GeSn (Imm2): adjusting share of Ge replaced by Si to reach a set density

This search aimed to find the share of Ge replaced by Si that brings the density of GeSn (Imm2) to 4.496 g/cm³, within 0.050 g/cm³. All runs used GFN1-xTB in tblite 0.8.0. Only the settings 0, 25, 50, 75 and 100 % were available for the runs.

The search began at 0 %. The result was 5.611 g/cm³.
After the first run at the end of the range gave too high a value, the only settings left were on one side of it. We ran 25 % next. The result was 5.344 g/cm³.
The change was in the right direction and not large enough, so the next run went further, to 50 %, giving 5.050 g/cm³.
A straight line through the last two runs reached the target at about 97 %. The nearest available setting was 100 %, which gave 4.515 g/cm³.
That result met the target of 4.496 g/cm³, and no further runs were made.

The runs described above are collected in the following table, in the order they were made.

```
share replaced (%)  density (g/cm³)
0                             5.611
25                            5.344
50                            5.050
100                           4.515
```